Among 11 crystals that contain oxygen, one with a density of 4.5 g/cm³, within 0.2 g/cm³, is wanted. The calculations are done with PET-OMat-S in UPET, candidate by candidate. We already have the mean atomic mass for all candidates, as listed below.

\begin{tabular}{lrr}
\hline
candidate & structure & mean atomic mass (u) \\
\hline
SrCO3 & Pnma & 29.53 \\
Mg2CdO3 & P6\_3mc & 34.84 \\
PrCuO2 & R-3m & 59.11 \\
MgZrAl2O6 & R32 & 26.55 \\
ZrSiO4 & I4\_1/a & 30.55 \\
LaTlCdMoO6 & F-43m & 64.76 \\
Bi2SO2 & I4/mmm & 96.40 \\
HfTiO4 & Pmmm & 48.39 \\
HfO2 & P2\_1/c & 70.16 \\
WSiO5 & Amm2 & 41.70 \\
Li2MnCo3O8 & R3m & 26.69 \\
\hline
\end{tabular}

Earlier results for crystals that contain oxygen show that those with a higher mean atomic mass mostly have a higher density. We use this to guide the choice of the next candidate.

For WSiO5, the first candidate, the calculated density is 5.8 g/cm³. That is too high. Moving to a lower mean atomic mass, we take MgZrAl2O6, whose mean atomic mass is 26.55 u. Its result is 4.6 g/cm³. This crystal is the one we were looking for, so the search ends after two runs.